For Sr3Ru2O7 (I4/mmm), the task is to find the strain along [110] under uniaxial stress at which the volume per atom comes to 13.412 Å³, give or take 0.010 Å³. The runs were done with SevenNet-0 in SevenNet. Since the calculations can only be done at -4.5, -3, -1.5 and 0 %, the question really comes down to which of these settings gets closest.

Starting at 0 %, the value is 13.558 Å³.

The current result is too high, and stretching a crystal usually gives it more volume. Putting those two together, the next setting to try was −3 %. It gave 13.412 Å³.

This result is within the tolerance, which ends the search.